## A screen of phosphorus-doped crystals for a chosen maximum gap near the Fermi level

Among 10 phosphorus-doped crystals, the workflow searches for one with a maximum gap near the Fermi level of 0.94 eV within 0.10 eV. The maximum gap near the Fermi level is obtained from PBE calculations in GPAW 26.7.0, one candidate at a time. The following table gives the change in volume per atom of the candidates, as obtained in earlier calculations.

| candidate | crystal structure | defect | change in volume (%) |
|---|---|---|---|
| Si13Ge3 | Cm | P-doped, cell of 32 atoms | -0.7 |
| BaSr2MgGe2O8 | P-3m1 | P-doped, cell of 28 atoms | 4.4 |
| Zn2TeSe | P3m1 | P-doped, cell of 36 atoms | -0.9 |
| Al2CS | R3m | P-doped, cell of 28 atoms | 0.2 |
| Si2GeC | I-42d | P-doped, cell of 32 atoms | -1.3 |
| Zn2TeS | R3m | P-doped, cell of 28 atoms | -0.5 |
| Si3Sn2C5 | P3m1 | P-doped, cell of 30 atoms | 3.7 |
| ZnBeS2 | P3m1 | P-doped, −3% biaxial strain in the (0001) plane, cell of 36 atoms | 0.4 |
| Zn3Cd2Se2S3 | R3m | P-doped, cell of 30 atoms | 0.1 |
| AlN | wurtzite | P-doped, cell of 36 atoms | 4.1 |

Among phosphorus-doped crystals, a larger change in volume per atom has mostly gone with a larger maximum gap near the Fermi level in earlier results. This trend guides the choice of candidates. For the first candidate, P-doped AlN, the calculation gives 3.02 eV. To bring the value down, the next candidate should have a smaller change in volume per atom. The choice is P-doped Zn2TeS, at -0.5 %, which gives 0.56 eV. The last two results, joined by a straight line, meet the target at a change in volume per atom of about 0.2 %. Of the remaining crystals, P-doped Al2CS (0.2 %) is closest. It gives 1.12 eV. By a straight line through the two latest results, the target lies near a change in volume per atom of 0.0 %. So next is P-doped Zn3Cd2Se2S3, at 0.1 %: 0.99 eV. This time the calculation gives 0.99 eV for P-doped Zn3Cd2Se2S3, which meets the target, so the search stops here.